Which of 11 crystals that contain tantalum has a density of states near the Fermi level of 0.41 states/eV per atom, within 0.02 states/eV per atom? To answer this, the candidates are calculated one at a time with PBEsol in the unnamed code. The following table collects known values. It lists the volume per atom of each candidate, as found in earlier calculations.

\begin{tabular}{lrr}
\hline
candidate & structure & volume per atom (Å³) \\
\hline
Hf2TiTaN4 & I-4m2 & 10.68 \\
TaSi2 & I4/mmm & 14.40 \\
HfTaN2 & P-3m1 & 11.18 \\
Zr2Ta2ReW & C2/m & 18.63 \\
TaSi & NiAs type & 15.60 \\
Ta3W & Fm-3m & 17.05 \\
TiTaGe2 & Pmmm & 15.85 \\
TiTaSiC3 & Imm2 & 9.83 \\
Ta2NbP3 & P-3m1 & 15.78 \\
Ta3PtSi4 & Pm & 15.07 \\
TiTa2CrW2 & C2/m & 15.94 \\
\hline
\end{tabular}

For crystals that contain tantalum, a larger volume per atom mostly goes with a higher density of states near the Fermi level. The search uses this as a guide. The search begins with Ta3W, which gives 1.01 states/eV per atom. Since this is too high, TiTaSiC3 is chosen next. Its volume per atom, 9.83 Å³, is smaller. It gives 0.27 states/eV per atom. A straight line through the last two results puts the target at a volume per atom of about 11.20 Å³. Of the candidates left, HfTaN2 comes nearest, at 11.18 Å³. It gives 0.40 states/eV per atom. This crystal fits. Three runs were made in all.